Which of 14 point defects in crystals that contain sulfur has a change in volume per atom of -1.695 %, within 0.100 %? We calculate the change in volume per atom one candidate at a time with PBE+D3(BJ) in the unnamed plane-wave code. Here is the distance to the site's neighbours of each candidate, as found in earlier calculations.

```
candidate	crystal structure	defect	mean distance to neighbours (Å)
WMoSe2S2	Cm	Sb-doped, cell of 36 atoms	2.71
Ti2VSe2S4	P3m1	I-doped, cell of 36 atoms	2.77
Sn2Se3S	P3m1	12.5% Bi	2.83
Ga2Tl2Se3S	P3m1	16.7% P	2.33
Sb2SeSI2	P2_1/m	25% Pb	3.12
In4TeSeS2	P3m1	As-doped, −1.5% biaxial strain in the (0001) plane, cell of 32 atoms	2.59
Ga3InSe2S2	P3m1	Al-doped, cell of 32 atoms	2.35
Pt3Se4S2	P3m1	P-doped, cell of 36 atoms	2.42
W2Mo2Se7S	Cm	25% V	2.47
TaW3Te2S6	P3m1	Sb-doped, cell of 36 atoms	3.01
VMo3S8	Imm2	Nb-doped, cell of 24 atoms	2.43
NbMo3S8	Imm2	6.25% N	2.00
Ta2Mo2Te3S5	Cm	P-doped, cell of 24 atoms	2.45
Hf4SeS7	P3m1	As-doped, cell of 36 atoms	2.64
```

Earlier results give us a hint for point defects in crystals that contain sulfur. Those whose distance to the site's neighbours is larger mostly have a change in volume per atom that is larger, so we pick candidates with that in mind.

First up is W2Mo2Se7S with 25% V. Its change in volume per atom is -0.694 %. Since the result is above the target, we pick a crystal with a smaller distance to the site's neighbours, namely Al-doped Ga3InSe2S2 (2.35 Å). It gives -1.238 %. The last two results, joined by a straight line, call for a distance to the site's neighbours of about 2.25 Å. We take Ga2Tl2Se3S with 16.7% P, the nearest remaining match at 2.33 Å, and get -1.662 %. That matches the target of -1.695 %, so this is the crystal we were looking for, found after three runs.